**Searching crystals that contain zirconium for a chosen band gap**

The goal was to find, among 8 crystals that contain zirconium, a crystal with a band gap of 4.7 eV, give or take 0.1 eV. Candidates were calculated one by one with WC in Quantum ESPRESSO.

The mean nearest-neighbour distance of the candidates had been calculated before, and the values appear in the table below.

```
candidate         structure  mean nearest-neighbour distance (Å)
ZrC               rock salt                                2.339
ZrSiO4             I4_1/amd                                1.715
ZrTiC2               P4/mmm                                2.249
BaZrO3     cubic perovskite                                2.267
ZrHfS4                P-4m2                                2.531
BaZrO3               I4/mcm                                2.245
Ba2ZrHfO6             Fm-3m                                2.253
ZrO2               P4_2/mnm                                2.100
```

Among crystals that contain zirconium, a larger mean nearest-neighbour distance had mostly gone together with a smaller band gap in earlier results. The search made use of this.

First came ZrC, and its band gap turned out to be 0.0 eV. With the result too low, the next pick was ZrSiO4, whose mean nearest-neighbour distance was smaller at 1.715 Å. It gave 4.7 eV. With that result, the search had found its crystal after two runs.